# Work function of Cu (hcp) as a function of thickness of a film with (10-11) faces

At what thickness of a film with (10-11) faces does the work function of Cu (hcp) reach 4.58 eV, within 0.01 eV? Calculations with PBE in VASP 6.6.1 are used to answer this. Calculations are available only at 3.9, 5.9, 7.9 and 9.8 Å.

The first run, at 3.9 Å, gives 4.70 eV. Settings on only one side remain after the first run, at an extreme setting, returned a value that is too high. Running 7.9 Å next gives 4.62 eV. This step was in the right direction but too short. Continuing to 9.8 Å gives 4.58 eV. This run is within the tolerance, and the search concludes after three runs.